# Tuning the volume per atom of Si5Ge3Sn2 (Cm) through the share of Ge replaced by C

I looked for the share of Ge replaced by C at which Si5Ge3Sn2 (Cm) has a volume per atom of 19.71 Å³, within 0.50 Å³. The runs used MACE-MPA-0 in MACE. The calculations can only be done at 0, 33.3, 66.7 and 100 %, so those are the values to pick from.

I began with a run at 33.3 %. It came out at 21.22 Å³. That is too high. One run doesn't tell which way to go, so I ran a second one at 0 %. It gave 23.78 Å³. Drawing a straight line through the last two points gives about 53 %. The closest I could run was 66.7 %, which gave 18.79 Å³. 33.3 % and 66.7 % are neighbours among the settings. The target of 19.71 Å³ lies between their results, but neither is within the tolerance. The closest is 66.7 %, with 18.79 Å³. A straight line between the two reaches the target at about 54 %.